This section seeks the share of Ga replaced by Al at which GaSb (zinc blende) attains a Poisson's ratio of 0.262, to within 0.002, using PET-OMAD-S as implemented in UPET. Calculations are available only at 0, 25, 50, 75 and 100 %, so the answer can be given only in terms of these settings.

At 75 %, the initial run produces 0.248. This value is below the target, and to find out which way to proceed a second run is made at 100 %, which gives 0.244. Turning back, since the last step went the wrong way, the next run at 25 % gives 0.265. Because the results at 25 % and 75 % lie on either side of the target, 50 %, a setting between the two, is chosen next, and it gives 0.257. Since the target of 0.262 falls between the results at 25 % and 50 %, two adjacent settings, and neither is within the tolerance, the search concludes without a match. The nearer of the two is 25 %, which gave 0.265, and a linear interpolation suggests that the target would be reached near 34 %.

For reference, the table that follows lists every run discussed so far, arranged in the sequence in which it was performed.

\begin{tabular}{lr}
\hline
share replaced (\%) & Poisson's ratio \\
\hline
75 & 0.248 \\
100 & 0.244 \\
25 & 0.265 \\
50 & 0.257 \\
\hline
\end{tabular}